## Searching among crystals of three elements for a chosen band gap

We now ask which of 10 crystals of three elements has a band gap of 4.9 eV, within 0.2 eV. The band gap is calculated with HSE06 in the unnamed plane-wave code, one candidate at a time. We take the crystal structures as relaxed earlier with PBEsol.

The table below lists the mean atomic mass of each candidate, which is already known.

| candidate | mean atomic mass (u) |
|---|---|
| ZrGeO4 (C2/m) | 38 |
| ScIn3N4 (Pm) | 56 |
| Na2TiO3 (C2/c) | 24 |
| ScGa2N3 (Imm2) | 38 |
| NaH2N (I-4) | 10 |
| Co3Ni4Pd (P2/m) | 65 |
| Li3Ag2F5 (Immm) | 33 |
| ZrTiO4 (P2_1/c) | 34 |
| MnCoSn2 (Imm2) | 88 |
| MnGaNi (P6_3/mmc) | 61 |

To choose among the candidates, we use a trend seen in earlier results for crystals of three elements: those with a higher mean atomic mass mostly show a smaller band gap. We start the search with ScIn3N4 and obtain 1.7 eV. The result is below the target. We therefore choose a candidate with a lower mean atomic mass, namely Na2TiO3 at 24 u, and obtain 5.0 eV. The result lies within the tolerance, which makes this the crystal sought. No further candidates need to be checked.